Finding a crystal with a chosen shear modulus among crystals of space group Pc

Our task is to find, among 11 crystals of space group Pc, a crystal with a shear modulus of 71 GPa, within 2 GPa. Each candidate gets its own MACE-MPA-0 calculation in MACE.

Earlier calculations tell us the volume per atom of all the candidates. Let us write them down.

| candidate | volume per atom (Å³) |
|---|---|
| Ta2Nb4C3N3 | 11.3 |
| BeAg2SiO4 | 11.6 |
| ZrVS4 | 18.2 |
| HfTiS4 | 18.6 |
| TaSbP4O10 | 15.3 |
| Li2MgSnS4 | 22.8 |
| RbKSnI6 | 45.6 |
| Sc3InO6 | 11.9 |
| TiNbO4 | 10.3 |
| LuTaO4 | 12.3 |
| AlGaInP3 | 22.7 |

If we look at earlier results for crystals of space group Pc, a larger volume per atom mostly comes with a lower shear modulus. We choose the next candidate with that in mind. Our first calculation, for LuTaO4, gives a shear modulus of 63 GPa. That is too low, so we pick a crystal with a smaller volume per atom: TiNbO4, at 10.3 Å³, which gives 71 GPa. That matches what we want, so this crystal is our answer.